At what biaxial strain in the (001) plane does ZnS (zinc blende) reach a phonon-limited electron mobility at 300 K normal to the strained plane of 471.2 cm²/(V s), to within 2.0 cm²/(V s)? Calculations with PBEsol in Quantum ESPRESSO answer this. For the mobility, the bands were fitted to HSE06 in VASP, and the electron–phonon couplings come from a GGA in Quantum ESPRESSO. Any answer must be taken from the settings that can actually be run, which are -2, -1, 0, +1 and +2 %.

We start at 0 %, which gives 460.4 cm²/(V s). That is too low, and a single run does not show which way to go, so a second run is made at -1 %. It gives 469.9 cm²/(V s). The result lies within the tolerance, which ends the search after two runs.